For AlAs (zinc blende), the aim is a density of 3.88 g/cm³ within 0.01 g/cm³, reached by varying the pressure. The runs use PBEsol in Quantum ESPRESSO. Runs can be carried out at 0, 2, 4 and 6 GPa, and at no other setting.

At 0 GPa, the initial run gives 3.69 g/cm³.

It is known that pressure raises the density. As the result so far is too low, the search moves to 2 GPa, where the value is 3.79 g/cm³.

A linear estimate from the last two results places the target near 3.8 GPa. The closest setting available, 4 GPa, yields 3.88 g/cm³.

This is within the tolerance, and the search ends after three runs.